Which of 10 single layers has an ionisation energy of 6.34 eV, within 0.06 eV? The ionisation energy was calculated for one candidate at a time with LDA in Quantum ESPRESSO. All calculations start from structures relaxed with r2SCAN.

Earlier calculations provide the band gap for every candidate, as given in the following table.

| candidate | band gap (eV) |
|---|---|
| Zn3CdBr8 | 3.22 |
| GeSn2Se6 | 0.31 |
| ZrNCl | 1.88 |
| Pt2SnS6 | 1.39 |
| Al4GaInTe3Se3 | 1.77 |
| Pt2SnTe6 | 0.30 |
| TiS3 | 0.17 |
| HfTe2I2 | 1.08 |
| InS | 1.60 |
| In2SeS | 1.46 |

Earlier results for single layers show that those with a larger band gap mostly have a higher ionisation energy. This tendency guides the choice of the next candidate. A first calculation on Pt2SnTe6 yields 4.92 eV. To raise the result, a candidate with a larger band gap is needed. ZrNCl, at 1.88 eV, gives 6.93 eV. The last two results define a straight line. It reaches the target at a band gap of about 1.42 eV. Among those left, Pt2SnS6 is closest, at 1.39 eV, and gives 6.32 eV. The result falls within the tolerance, so this crystal is the one that was looked for, and the search ends after three runs.